### Finding the strain along [110] under uniaxial stress that gives Cu2ZnSnSe4 (I-42m) the desired volume per atom

At which strain along [110] under uniaxial stress does the volume per atom of Cu2ZnSnSe4 (I-42m) come to 22.554 Å³, within 0.010 Å³? The question was answered with PET-OMAD-S calculations carried out in UPET. Runs are available at -2.4, -1.6, -0.8 and 0 % and at no other settings, which means the setting in question can only be one of these.

A first calculation at 0 % yields 22.625 Å³.

It is known that stretching a crystal usually gives it more volume. With the current value too high, this pointed the search toward -0.8 %, and the run there gave 22.561 Å³.

Since the value is within the tolerance, the search ends at this run, having used two runs in total.